Search over biaxial strain in the (010) plane for a target in-plane stress in ScInSi2O7 (C2)

The target is an in-plane stress of 4.72 GPa for ScInSi2O7 (C2), with a tolerance of 0.50 GPa. We vary the biaxial strain in the (010) plane and compute each setting with PBEsol in VASP. Runs are possible only at -2, -1, +1 and +2 %, and the search therefore stays within this set.

We start at +1 % and obtain 2.51 GPa.

So far the value is too low. We know that more stretching needs more tensile stress. The next run therefore uses +2 % and returns 4.98 GPa. This lies within the tolerance, and the search ends after two runs.